### Selecting among films that contain molybdenum by density of states near the Fermi level

Among 9 films that contain molybdenum, one is sought whose density of states near the Fermi level is 1.187 states/eV per atom, within 0.030 states/eV per atom. Each candidate is calculated in turn, using PBE in Quantum ESPRESSO.

Earlier calculations give the mean nearest-neighbour distance for every candidate. They are listed below.

```
candidate       crystal structure                    film  mean nearest-neighbour distance (Å)
MoN(11-20)               P6_3/mmc                   7.1 Å                                 2.10
RuMo(11-20)               WC type                   6.9 Å                                 2.60
Rh2Mo(11-20)                    –  8 Å, Mo at the surface                                 2.60
TiTaMo2(010)                    –  9 Å, Ti at the surface                                 2.71
FeWMo(001)                      –  13 Å, W at the surface                                 2.59
TaMo4(010)                   Fmmm                   9.1 Å                                 2.70
TiMo2N3(101)                    –  8 Å, Ti at the surface                                 1.96
Mo3Si4Ge2(001)               C2/m                  12.4 Å                                 2.58
HfMoSi(001)                  Pnma                   8.2 Å                                 2.58
```

For films that contain molybdenum, a larger mean nearest-neighbour distance mostly goes with a higher density of states near the Fermi level. The search uses this as a guide.

First, MoN(11-20) is calculated. The result is 0.612 states/eV per atom. This falls short of the target. The next crystal, Mo3Si4Ge2(001), has a larger mean nearest-neighbour distance of 2.58 Å. Its result is 0.473 states/eV per atom. This is further from the target than before, although the rule of thumb said otherwise. The case of Mo3Si4Ge2(001) shows that the mean nearest-neighbour distance is not all that counts. The search goes on. To bring the value up, the next candidate is TiTaMo2(010), whose mean nearest-neighbour distance is larger at 2.71 Å. The result is 1.190 states/eV per atom. So this crystal meets the target of 1.187 states/eV per atom. The search stops.